### Mean nearest-neighbour distance as a selection criterion for crystals that contain antimony

This section describes a search among 10 crystals that contain antimony for a mean nearest-neighbour distance of 3.08 Å, with a tolerance of 0.03 Å. Calculations are performed with MACE-MPA-0 in MACE 0.3.16, one candidate at a time. Known values of the mean atomic mass for the candidates are collected in the table below.

```
candidate            mean atomic mass (u)
Ga8Sb3As3P2 (P3m1)                  75.61
Al8SbAs4PN2 (Fmm2)                  43.52
PbBiSbTe4 (I-4m2)                  149.76
MgSb2 (I4/mcm)                      89.27
Mn2PtRuSb2 (Pmn2_1)                108.26
Ag6SbPTe6 (R3m)                    111.83
GaIn2Sb3 (Pm)                      110.77
Zr6InCoSb (P-62m)                   93.65
KHf2SbO6 (I-42m)                    61.38
Ag12Sn3Sb (Pmm2)                   110.77
```

Among crystals that contain antimony, earlier results show that the mean nearest-neighbour distance is mostly larger where the mean atomic mass is higher. The candidates are chosen with this in mind.

For MgSb2, the first candidate, the calculated mean nearest-neighbour distance is 2.97 Å. This result is below the target, so a crystal with a higher mean atomic mass is taken next: Zr6InCoSb, whose mean atomic mass is 93.65 u. It gives 2.82 Å. Contrary to expectation, Zr6InCoSb gives a value further from the target. This indicates that the mean atomic mass is not all that counts, and further candidates are considered. A higher mean atomic mass is sought in the next candidate because the last result lies below the target. This leads to Ag6SbPTe6, with 111.83 u, which gives 2.75 Å. The calculation of Ag6SbPTe6 does not follow the rule of thumb, as the result moved away from the target. Other factors besides the mean atomic mass are thus involved, and the search continues. A higher mean atomic mass is sought in the next candidate because the last result lies below the target. This leads to PbBiSbTe4, with 149.76 u, which gives 3.09 Å. This crystal is therefore accepted as the one looked for, and the search is concluded.